Screening crystals of space group I-4 that contain oxygen by heat capacity at 300 K

Here, 12 crystals of space group I-4 that contain oxygen are candidates. One of them should have a heat capacity at 300 K of 15.2 J/(K·mol of atoms), within 0.3 J/(K·mol of atoms). The candidates are calculated one by one with PBEsol, using VASP.

The candidates are listed below, with their known mean atomic mass.

| candidate | mean atomic mass (u) |
|---|---|
| BAsO4 | 25.0 |
| BaSrMo2O8 | 45.4 |
| Zr2SiGeO8 | 34.3 |
| SrW2PbO8 | 65.9 |
| CdSO4 | 34.7 |
| Ca2WMoO8 | 40.7 |
| Ba2WMoO8 | 56.9 |
| BNO4 | 14.8 |
| WMoPb2O8 | 68.5 |
| Sr2WMoO8 | 48.6 |
| ZnSO4 | 26.9 |
| BPO4 | 17.6 |

The choice is guided by earlier results for crystals of space group I-4 that contain oxygen. In these, a higher mean atomic mass mostly went with a higher heat capacity at 300 K.

The first choice is BPO4, with a result of 13.3 J/(K·mol of atoms). Too low a value is found. Next comes ZnSO4, whose mean atomic mass is higher, at 26.9 u. The result is 16.5 J/(K·mol of atoms). The target is placed at a mean atomic mass of about 23.1 u by a straight line. The nearest candidate left is BAsO4, with 25.0 u. It gives 15.0 J/(K·mol of atoms). This crystal meets the requirement. The search is finished after three runs.